Which crystal, of 11 crystals that contain aluminium, reaches a Fermi velocity of 8.5 ×10⁵ m/s, within 0.4 ×10⁵ m/s? Candidates are calculated singly with RPBE in VASP. Known values of the mean nearest-neighbour distance, from earlier calculations:

| candidate | structure | mean nearest-neighbour distance (Å) |
|---|---|---|
| AlCo | P4/nmm | 2.45 |
| MgAl | R-3m | 3.03 |
| AlGaSbN | P-6m2 | 2.41 |
| AlCu2Mo | F-43m | 2.64 |
| AlAg | Pmmn | 2.74 |
| Al2Mo | I4/mmm | 2.71 |
| Al3In | I4/mmm | 3.02 |
| AlMo | Cmmm | 2.71 |
| AlPd | CsCl type | 2.68 |
| Al2Ni | P-3m1 | 2.50 |
| TiAlW | P-6m2 | 2.66 |

In earlier results for crystals that contain aluminium, mean nearest-neighbour distance and Fermi velocity mostly rise together. A candidate with a larger mean nearest-neighbour distance is therefore expected to have a higher Fermi velocity.

Starting with AlPd gives 10.4 ×10⁵ m/s. Since the value is too high, AlCu2Mo is tried next for its smaller mean nearest-neighbour distance of 2.64 Å. It gives 3.0 ×10⁵ m/s. A straight line through the last two results puts the target at a mean nearest-neighbour distance of about 2.67 Å. TiAlW comes nearest among those left, at 2.66 Å, and gives 4.8 ×10⁵ m/s. The search stops here. Judging by the results and the rule that guided the search, a crystal with 8.5 ×10⁵ m/s should have a mean nearest-neighbour distance from 2.66 Å to 2.68 Å. No candidate still untried has a mean nearest-neighbour distance in that window. The closest was AlPd, with 10.4 ×10⁵ m/s.